In this exercise we ask at which biaxial strain in the (0001) plane the mean nearest-neighbour distance of HfTiBN (R3m) reaches 2.246 Å, within 0.001 Å. We answer the question with PBE calculations in VASP 6.6.1. Only -1, -0.5, 0, +0.5 and +1 % are available as settings for the runs, and any answer must be chosen from among them.

As a starting point we take 0 %, and the result is 2.240 Å. Our current result is too low, and we know that stretching a crystal usually moves its atoms apart. This tells us which side of the range to search, and the next run, with +0.5 %, gives 2.246 Å. That is close enough to the target of 2.246 Å, and the search stops after two runs.